Finding the biaxial strain in the (0001) plane that gives CdSiAs2 (R3m) the desired in-plane stress

Calculations with PET-MAD-S 1.6 in UPET were used to determine at which biaxial strain in the (0001) plane the in-plane stress of CdSiAs2 (R3m) comes to 2.5 GPa, within 0.3 GPa. Runs are available at -2.4, -1.2, +1.2 and +2.4 % and at no other settings, which means the setting in question can only be one of these.

A first calculation at -1.2 % yields -1.2 GPa. It is known that more stretching needs more tensile stress. With the current value too low, this pointed the search toward +1.2 %, and the run there gave 1.3 GPa. A linear estimate from the last two results places the target near +2.4 %. The closest setting available is +2.4 %, where the value is 2.6 GPa. The result is within the tolerance of the target, which concludes the search.